## Searching crystals that contain aluminium for a target band gap

Which of 12 crystals that contain aluminium reaches a band gap of 6.2 eV, to within 0.2 eV? Candidates are calculated in turn with B3LYP in VASP. All structures were first relaxed with PBEsol and then used for these calculations.

The mean atomic mass of each candidate is already known and listed below.

```
candidate       structure  mean atomic mass (u)
AlInAs2               R3m                  72.9
Sc2AlInN4            P2/m                  36.0
Al2In2AsP3           Amm2                  56.4
AlGaO3                R3c                  28.9
Sc2AlBN4             P3m1                  23.0
AlGaCu2O4           P-3m1                  36.0
Sc2AlGaO6              Cm                  28.3
AlGaIn2As4            R3m                  78.3
La2YAlO6             Amm2                  49.0
La2ScAlO6           P-6m2                  44.6
Al5In3Sb2As2P4         Cm                  62.3
Al3InSb4              R3m                  85.4
```

The choice is guided by earlier results for crystals that contain aluminium: in these, a higher mean atomic mass mostly comes with a smaller band gap.

The first candidate is Al5In3Sb2As2P4, with a band gap of 1.7 eV.

The value is too low, which points to a lower mean atomic mass. The next candidate, Sc2AlGaO6 at 28.3 u, gives 6.1 eV.

This crystal is the one sought, which ends the search after two runs.